**Crystals that contain antimony: selection by effective electron mass**

Among 9 crystals that contain antimony, a crystal with an effective electron mass of 0.23 mₑ, to within 0.01 mₑ, was sought. Candidates were calculated one after another with PBE, using CP2K 2026.2. The crystal structures had been relaxed beforehand with PBEsol. For each candidate, the band gap obtained in earlier calculations is listed in the table that follows.

```
candidate,structure,band gap (eV)
Al5Sb2P3,I-4m2,0.9
Sr2NbSbO6,Amm2,2.7
Al5SbAsP3,Pm,0.7
LaSbO4,Pbcn,3.1
K3TaSb2O9,Cmmm,0.4
Cs4NaLiSb2Cl12,I4/mmm,1.0
TaSbO5,Cmcm,1.3
Al8Sb3AsP4,R3m,0.6
K3TaNbSbO9,Amm2,2.2
```

The choice of candidates was guided by earlier results for crystals that contain antimony, in which the effective electron mass was mostly larger where the band gap was larger.

1. The first calculation, for LaSbO4, yielded 0.55 mₑ.
2. As the value exceeded the target, the next candidate was Sr2NbSbO6, whose band gap was smaller at 2.7 eV. The result was 1.80 mₑ.
3. The outcome for Sr2NbSbO6 did not follow the rule of thumb, showing that the band gap was only a partial guide, and the search continued. Being too high, the result led to the choice of K3TaSb2O9, a crystal with a smaller band gap of 0.4 eV, which yielded 0.22 mₑ.

The crystal was therefore the one sought, and the search concluded.